Which of 13 crystals that contain sulfur had a volume per atom of 27.174 Å³, within 0.500 Å³? To find out, we calculated the volume per atom of one candidate at a time, using vdW-DF in SIESTA.

To guide the search, we used the mean atomic mass, which was already known for all candidates. The table below gives it.

| candidate | structure | mean atomic mass (u) |
|---|---|---|
| Ta2S5 | Cmmm | 74.6 |
| Ba3WS6 | Fm-3m | 78.8 |
| FeS | rock salt | 44.0 |
| LaSO | Cmce | 62.3 |
| LaAuS2 | Pnnm | 100.0 |
| ZrSiS | P4/nmm | 50.5 |
| CdHgSeS | P3m1 | 106.0 |
| Nb3S4 | P6_3/m | 58.1 |
| Li4GeS3O | Cmc2_1 | 23.6 |
| Li4GeS4 | Cmcm | 25.4 |
| MgCdSeS | P3m1 | 61.9 |
| HfS2 | Pca2_1 | 80.9 |
| ZnHg3Se2S2 | P3m1 | 111.2 |

Among crystals that contain sulfur, a higher mean atomic mass had mostly gone together with a larger volume per atom in earlier results. This pattern helped us decide which candidate to try.

Our first calculation was for LaSO, which gave 20.663 Å³. We were below the target. Following the rule of thumb, we tried LaAuS2, whose mean atomic mass of 100.0 u is higher. The result was 27.201 Å³. Its result fell within the tolerance of the target, and we ended the search after two runs.